Using PET-OMAD-S in UPET, we look through 13 crystals that contain silver one by one for an elastic constant C33 of 32.18 GPa, within 7.00 GPa.

The table below lists the formation energy for each candidate, taken from earlier calculations.

| candidate | formation energy (eV/atom) |
|---|---|
| Cs2InAgI6 (P4/mmm) | −0.979 |
| TlAgSe2 (I-42d) | −0.148 |
| MgAg2SnSe4 (I-42m) | −0.440 |
| BeAg2SnSe4 (I-42m) | −0.314 |
| Ag4HgRh2Si (R3m) | −0.003 |
| AlAg (R-3m) | −0.098 |
| LiIn2AgTe4 (I-4) | −0.396 |
| CuAgSn (I4mm) | 0.073 |
| TlCd2AgSe4 (I-42m) | −0.348 |
| AgPt (P4/mmm) | 0.068 |
| CuAgHgSiSe4 (I-4) | −0.254 |
| Lu4Ag2AuPt (R-3m) | −0.729 |
| InAg6Si (P4/mmm) | 0.040 |

The choice is guided by earlier results for crystals that contain silver, in which candidates with a higher formation energy mostly have a higher elastic constant C33.

1. Starting with LiIn2AgTe4, the result is 46.61 GPa.
2. Since the value is too high, a crystal with a lower formation energy comes next. That is MgAg2SnSe4, at −0.440 eV/atom, and it yields 63.98 GPa.
3. With MgAg2SnSe4, the result moves further from the target rather than closer, so the formation energy alone cannot guide the search. We keep going. Since the value is too high, a crystal with a lower formation energy comes next. That is Lu4Ag2AuPt, at −0.729 eV/atom, and it yields 152.88 GPa.
4. For Lu4Ag2AuPt, the result moves away from the target, which the rule of thumb did not lead us to expect. Other factors besides the formation energy must play a part, so the search goes on. Since the value is too high, a crystal with a lower formation energy comes next. That is Cs2InAgI6, at −0.979 eV/atom, and it yields 35.67 GPa.

This is the crystal we were looking for, so the search ends here.